Here the task is to find the share of Zn replaced by Cd that brings the lattice parameter c of Mg2Zn4Se5S (P3m1) to 19.871 Å, with a tolerance of 0.040 Å. The runs are done with r2SCAN+rVV10 in the unnamed plane-wave code. Keep in mind that the only settings I am able to compute are 0, 25, 50, 75 and 100 %.

At 25 % I obtain 20.190 Å.

So far the result is too high, but one point alone does not show the direction. At 0 % I obtain 19.859 Å.

This is near enough to 19.871 Å, and the search is finished.